This memo tracks a search: for InN (wurtzite), what share of In replaced by Ga brings the lattice parameter a to 3.43 Å within 0.02 Å? Each run uses PET-MAD-S 1.6+D3(BJ) in UPET. For this study, runs are limited to 0, 16.7, 50, 83.3 and 100 %, with nothing in between.

First up is 16.7 %, giving 3.47 Å. That is too high, and one run does not show which way to move, so the second run goes at 83.3 %. It gives 3.23 Å. The target lies between the results at 16.7 % and 83.3 %, so the next run is at 50 %, in between. It gives 3.36 Å. Neither 16.7 % nor 50 % gets within the tolerance, although the target of 3.43 Å lies between their results. The closer of the two is 16.7 % (3.47 Å). Drawing a straight line between them, the target would be reached at roughly 29 %.